Finding the biaxial strain in the (100) plane that gives Ta3Nb2VN6 (Pm) a wanted volume per atom

For Ta3Nb2VN6 (Pm), we look for the biaxial strain in the (100) plane that brings the volume per atom to 10.24 Å³, within 0.02 Å³. Each setting is calculated with PET-OMat-S, using UPET 0.3.1. The available settings are -3, -2, -1 and 0 %. Runs at other values are not possible.

A first calculation at 0 % gives 10.66 Å³. The value so far is too high. Since stretching a crystal usually gives it more volume, the next setting should lie on the side that corrects this, so the next run uses -2 %. It gives 10.38 Å³. Drawing a straight line through the last two points puts the target near -3.0 %. We run at -3 %, the closest setting, and get 10.24 Å³. The result falls within the tolerance. No further runs are needed.